**Search among single layers for a given electron affinity**

Among 14 single layers, one with an electron affinity of 2.918 eV, within 0.100 eV, is sought. Each candidate gets its own revTPSS calculation in VASP 6.6.1. Geometries come from an earlier relaxation with r2SCAN. Earlier calculations give the band gap of every candidate:

| candidate | band gap (eV) |
|---|---|
| YCl3 | 5.284 |
| AlSe | 2.201 |
| Zn3CdBr8 | 3.727 |
| CdMoSeO6 | 3.515 |
| Al2TeSe | 2.064 |
| Zn3CoBr8 | 1.225 |
| Zr4TeSe3S4 | 0.386 |
| CaMg2Cl6 | 5.844 |
| CaMg4ZnCl12 | 5.180 |
| ZrSeS | 0.723 |
| CrCl3 | 2.297 |
| FeCl3 | 0.959 |
| Hf2SeS3 | 1.028 |
| Sc4Te3Se3 | 0.573 |

Earlier results for single layers show that those with a larger band gap mostly have a smaller electron affinity. This guides the choice. The first candidate is ZrSeS. Its electron affinity comes out as 5.278 eV. That is too high, so the next candidate should have a larger band gap: Zn3CdBr8, with 3.727 eV, which gives 3.436 eV. A straight line through the last two results puts the target at a band gap of about 4.572 eV. Of those left, CaMg4ZnCl12 comes nearest (5.180 eV) and gives 2.971 eV. The search ends here, with this crystal as the answer.